Among 12 crystals of four elements, one with a volume per atom of 30.498 Å³, within 0.600 Å³, is sought. Calculations use LDA in CP2K, for one candidate at a time. We already know the mean atomic mass of every candidate. The values are listed here.

```
candidate    structure  mean atomic mass (u)
MgZn2SeS2        I-4m2                    50
GaB5P2N4          P3m1                    20
Zn2GePbP4          I-4                    67
InCuH2O2            C2                    35
Cs2TiAg2S4    P4_2/mcm                    73
Y3GaCdS7          P6_3                    56
MgCdGe2P4          I-4                    51
MgHgTeSe          Pmm2                   108
Cd2Hg3Se2S3        R3m                   108
GaInSbN           P3m1                    80
Al2B2SbN3         Amm2                    30
VCuSeS            Pmm2                    56
```

Earlier results for crystals of four elements show that those with a higher mean atomic mass mostly have a larger volume per atom. This guides the choice of candidate.

The search begins with Y3GaCdS7, which gives a volume per atom of 19.838 Å³. This is too low. So a crystal with a higher mean atomic mass is next: MgHgTeSe, with a mean atomic mass of 108 u. It gives 30.089 Å³. With 30.089 Å³, MgHgTeSe meets the target. The search ends after two runs.